Our aim was to locate the thickness of a film with (10-10) faces at which AuPdSn2 (P-3m1) has a mean nearest-neighbour distance of 2.7086 Å, allowing a deviation of 0.0020 Å, and we did this through a series of PET-OMAD-S calculations in UPET. Only the settings 3.7, 7.3, 11 and 14.6 Å were available for runs, and no values between them have been computed.

We began at 3.7 Å and obtained 2.6748 Å. After the first run, made at an extreme of the range, came out too low, the direction of the search was fixed, and the following run at 7.3 Å produced 2.6943 Å. That step was in the right direction but fell short, and going on to 14.6 Å gave 2.7123 Å. Since the results at 7.3 Å and 14.6 Å bracket the target, the next run was placed at 11 Å, in between, and gave 2.7076 Å. The result matches the target of 2.7086 Å within the tolerance, and with four runs made the search was finished.